# Finding a target density of states near the Fermi level among crystals that contain platinum

We search 12 crystals that contain platinum for a density of states near the Fermi level of 0.306 states/eV per atom, within 0.020 states/eV per atom. Each candidate is calculated in turn with LDA in GPAW 26.7.0. Each candidate is listed below with its known mean atomic mass.

```
candidate     structure  mean atomic mass (u)
YPt2        cubic Laves                   160
Ni2PtRuGe4           Pm                    88
PtSn4              Ccce                   134
InNiPt2            C2/m                   141
ZnNiPt2            C2/m                   129
CuPt               P4mm                   129
ZnAl4Pt            I422                    61
AuPt             P4/mmm                   196
Li3ZnPt3Sn         Pmm2                    99
Al2Pt            I4/mmm                    83
SrHfPt2            Amm2                   164
AlCuPt2          P4/mmm                   120
```

Earlier results for crystals that contain platinum show that those with a higher mean atomic mass mostly have a higher density of states near the Fermi level. This guides the choice of candidate. AuPt is calculated first. It gives 0.798 states/eV per atom. The result is too high. We turn to a lower mean atomic mass and choose AlCuPt2 (120 u). It yields 0.182 states/eV per atom. By a straight line through the last two results, the target needs a mean atomic mass of about 135 u. We pick PtSn4, whose mean atomic mass of 134 u is closest. It gives 0.314 states/eV per atom. This meets the target of 0.306 states/eV per atom, so the search ends here.